The question was which of 12 crystals that contain oxygen had a heat capacity at 300 K of 17.6 J/(K·mol of atoms), within 0.2 J/(K·mol of atoms). The heat capacity at 300 K was calculated for one candidate at a time with PET-OMAD-S in UPET. The following table lists the known mean atomic mass of each candidate.

| candidate | mean atomic mass (u) |
|---|---|
| SnO2 (rutile) | 50.24 |
| Bi2SO2 (P-3m1) | 96.40 |
| MgZn3O4 (Cm) | 35.56 |
| RuO2 (rutile) | 44.36 |
| Zn2SeO (P-4m2) | 56.43 |
| GeO2 (Pa-3) | 34.88 |
| SiGe3O8 (Immm) | 31.16 |
| NbInO4 (P2/c) | 45.29 |
| BaW2PbO8 (I-4) | 70.02 |
| ZnGeO3 (R-3) | 37.20 |
| GaAgO2 (R-3m) | 52.40 |
| WPbO4 (I4_1/a) | 75.84 |

Previous results for crystals that contain oxygen indicated that the mean atomic mass and the heat capacity at 300 K mostly rose together, with a higher mean atomic mass usually meaning a higher heat capacity at 300 K. This informed the selection.

The calculation for WPbO4, the first candidate, gave 20.2 J/(K·mol of atoms). This was too high, so a crystal with a lower mean atomic mass was tried next: SnO2, with a mean atomic mass of 50.24 u. It gave 19.0 J/(K·mol of atoms). As the result lay above the target, MgZn3O4 was taken next for its lower mean atomic mass of 35.56 u, and it gave 19.8 J/(K·mol of atoms). With MgZn3O4, the value moved further from the target, against expectation. This indicated that other factors besides the mean atomic mass played a part, and the search continued. As the result lay above the target, SiGe3O8 was taken next for its lower mean atomic mass of 31.16 u, and it gave 16.8 J/(K·mol of atoms). From the last two results, a straight line suggested a mean atomic mass of about 32.33 u. Among those left, GeO2 was nearest at 34.88 u, and its result was 17.7 J/(K·mol of atoms). After five runs, GeO2 was found to meet the target with 17.7 J/(K·mol of atoms).